Finding a target effective hole mass among crystals of space group C2/m

Among 10 crystals of space group C2/m, I searched for the one whose effective hole mass is 0.900 mₑ, with a tolerance of 0.060 mₑ. I calculated the effective hole mass for each candidate in turn using r2SCAN+rVV10 in VASP 6.6.1.

I started from earlier calculations of the minimum direct gap, which I collected for all candidates in this table:

<table>
<tr><th>candidate</th><th>minimum direct gap (eV)</th></tr>
<tr><td>Pb2OF2</td><td>3.15</td></tr>
<tr><td>Cd3Bi2S2Cl8</td><td>3.07</td></tr>
<tr><td>GeSnSb4Te8</td><td>0.39</td></tr>
<tr><td>B2PN</td><td>1.47</td></tr>
<tr><td>HfPtS4</td><td>1.07</td></tr>
<tr><td>GeSnO3</td><td>1.18</td></tr>
<tr><td>Zn3Bi2S2Cl8</td><td>3.14</td></tr>
<tr><td>PtSnS4</td><td>1.54</td></tr>
<tr><td>Bi4Sb2Te8S</td><td>0.41</td></tr>
<tr><td>PdAs6H12O4</td><td>1.29</td></tr>
</table>

For crystals of space group C2/m, earlier results suggest that the effective hole mass is mostly larger when the minimum direct gap is larger. I used this rule to pick candidates.

I started with Bi4Sb2Te8S, which gave 0.163 mₑ. To bring the result up, I went to PtSnS4, which has a larger minimum direct gap (1.54 eV). Its result was 0.532 mₑ. Because the result was too low, I looked for a larger minimum direct gap and chose Cd3Bi2S2Cl8 at 3.07 eV. I got 1.768 mₑ. In the end, the search gave no crystal in the range I needed. My results and the search rule placed the wanted minimum direct gap between 1.54 eV and 3.07 eV, and none of the candidates still open to me has a value there. The nearest result I obtained belongs to PtSnS4, with 0.532 mₑ.